### Adjustment of strain along [11-20] under uniaxial stress to a target mean nearest-neighbour distance in TiMoSeS3 (P3m1)

Calculations with PBE+D3(BJ), carried out in VASP, are used to find the strain along [11-20] under uniaxial stress at which TiMoSeS3 (P3m1) has a mean nearest-neighbour distance of 2.4184 Å, to within 0.0005 Å. At settings other than -1.5, -1, -0.5 and 0 %, no runs could be done.

The first run, at 0 %, gives 2.4273 Å.
It is known that stretching a crystal usually moves its atoms apart. With the current value too high, the search therefore moves to -0.5 %, where the result is 2.4247 Å.
By a linear estimate based on the last two runs, the target lies at about -1.71 %. The next run is therefore at -1.5 %, with the result 2.4181 Å.
Since this value satisfies the tolerance, the search terminates after three runs.